Among 14 crystals that contain aluminium, one with a volume per atom of 22.2 Å³, within 0.2 Å³, is sought. Candidates are calculated one at a time with GFN1-xTB in tblite. The mean atomic mass of each candidate is already known:

| candidate | structure | mean atomic mass (u) |
|---|---|---|
| AlGa2InP4 | Cm | 50.64 |
| AlP | rock salt | 28.98 |
| Al6SbAs2P3 | Pm | 43.87 |
| AlIn3As2P2 | R3m | 72.90 |
| Al5GaAsP5 | Pmm2 | 36.20 |
| AlIn5AsP5 | P3m1 | 69.24 |
| GaAlAs2 | Cm | 61.64 |
| Al3GaBAs5 | R3m | 53.61 |
| GaAl3As4 | Cm | 56.29 |
| Al5GaAs6 | P31m | 54.51 |
| Al10SbAsP8 | Pm | 35.71 |
| AlGa5As6 | Cm | 68.76 |
| Al3GaAsP3 | Pmm2 | 39.81 |
| GaAlP2 | F-43m | 39.66 |

For crystals that contain aluminium, earlier results link a higher mean atomic mass to a larger volume per atom in most cases, which guides the choice of candidate.

The first candidate is Al6SbAs2P3, with a volume per atom of 21.9 Å³.

Too low. Moving to a higher mean atomic mass, the next candidate is Al3GaBAs5 (53.61 u), which yields 20.8 Å³.

Moving to Al3GaBAs5 took the result away from the target, so the mean atomic mass is only a rough guide. The search goes on. To raise the result, we choose a crystal with a higher mean atomic mass, GaAlAs2 at 61.64 u, which gives 22.8 Å³.

Through the last two results, a straight line meets the target near a mean atomic mass of 59.23 u. GaAl3As4, with 56.29 u, is closest of those left and gives 22.2 Å³.

This crystal is the one looked for, found after four runs.